The aim is to find, among 13 crystals that contain indium, a crystal whose band gap is 0.5 eV within 0.1 eV. Each candidate is calculated in turn with WC in Quantum ESPRESSO. The crystal structures were relaxed beforehand with PBEsol.

Already available for each candidate is its mean atomic mass, as follows.

| candidate | mean atomic mass (u) |
|---|---|
| Sr2InCdHg4 (R-3m) | 151 |
| GaInCu2O4 (P-3m1) | 47 |
| In2AsN (R3m) | 80 |
| NaInS2 (R-3m) | 50 |
| In2HgTe4 (I-4) | 134 |
| GaIn3N4 (Cm) | 59 |
| In2IBr (Amm2) | 109 |
| YInO3 (P3m1) | 50 |
| GaInSbP (R3m) | 84 |
| Ga3InP4 (R3m) | 56 |
| Al2InN3 (I-4m2) | 35 |
| InBi2N3 (Immm) | 96 |
| Al4In2As5P (Cm) | 62 |

Among crystals that contain indium, a higher mean atomic mass mostly goes with a smaller band gap, according to earlier results. The choice of candidate follows this.

The search starts with In2IBr, which gives 0.7 eV. That lies above the target. Choosing a higher mean atomic mass leads to In2HgTe4, at 134 u, which gives 0.5 eV. This crystal meets the target within the tolerance, which ends the search.